The question was at which pressure the volume per atom of ReMo (P3m1) comes to 15.46 Å³, within 0.04 Å³. We answered it with PBE calculations in GPAW. The calculations are limited to 0, 4, 8 and 16 GPa.

The starting point was 16 GPa, which gave 14.70 Å³. So far the result is too low. It is known that pressure lowers the volume per atom. The search therefore moves to 8 GPa. There the value is 15.06 Å³.

The last two runs define a straight line that meets the target at roughly -0.9 GPa. The nearest setting we could use was 0 GPa, and it gave 15.47 Å³. This meets the tolerance. In total, the search required three runs.